The aim is to identify which of 10 crystals of space group P2_13 has a longitudinal speed of sound of 5.22 km/s, within 0.10 km/s. The longitudinal speed of sound is calculated for one candidate at a time with r2SCAN in VASP.

The volume per atom of each candidate is known from earlier calculations and is listed below.

| candidate | volume per atom (Å³) |
|---|---|
| IrSi | 13.31 |
| AlPt | 14.51 |
| NiSi | 11.13 |
| IrSbSe | 20.15 |
| CoSi | 10.53 |
| FeSi | 10.68 |
| RhSi | 12.86 |
| IrSbTe | 22.33 |
| IrSbS | 18.68 |
| RuSi | 13.05 |

The choice of candidates is guided by earlier results for crystals of space group P2_13, in which a larger volume per atom mostly goes with a lower longitudinal speed of sound.

The search begins with FeSi, giving 8.47 km/s.

To bring the value down, the search moved to a larger volume per atom: IrSbSe, with 20.15 Å³, gave 4.94 km/s.

Joining the last two results by a straight line, the target corresponds to a volume per atom of approximately 19.40 Å³. The calculation for IrSbS, the nearest remaining candidate at 18.68 Å³, gave 5.24 km/s.

The target of 5.22 km/s is thereby met within the tolerance, and this crystal is identified as the one sought.